For MnFeCo2Ni4 (Pmm2), we search for the biaxial strain in the (001) plane that gives a maximum atomic spin moment of 3.010 μB within 0.008 μB. The calculations use LDA in SIESTA. Before these calculations, the crystal structures are relaxed with r2SCAN. Only the settings -4.5, -3, -1.5 and 0 % are open to calculation.

We start at −1.5 % and obtain 3.028 μB.

To find the direction from a value that is too high, we add a run at −3 %, which yields 2.987 μB. The search ends without a match. Between −3 % and −1.5 % the results pass 3.010 μB, but neither is close enough. The best of them is −1.5 %, which gives 3.028 μB. Interpolating linearly between the two results gives roughly −2.2 % for the target.